We look for the biaxial strain in the (001) plane at which HfTiN2 (Pmmn) has a mean nearest-neighbour distance of 2.1378 Å, within 0.0030 Å, and run PBE calculations in the unnamed plane-wave code to find it. The data set contains runs at -3, -2, -1 and 0 % only.

Starting at -2 %, the calculation gives 2.1434 Å. The value so far is too high. Since stretching a crystal usually moves its atoms apart, the search moves to -3 %, which gives 2.1280 Å. No setting meets the target. The results at -3 % and -2 %, two neighbouring settings, bracket 2.1378 Å, but neither lies within the tolerance. The closest is -2 %, with 2.1434 Å, and a straight line between the two results reaches the target at about -2.4 %.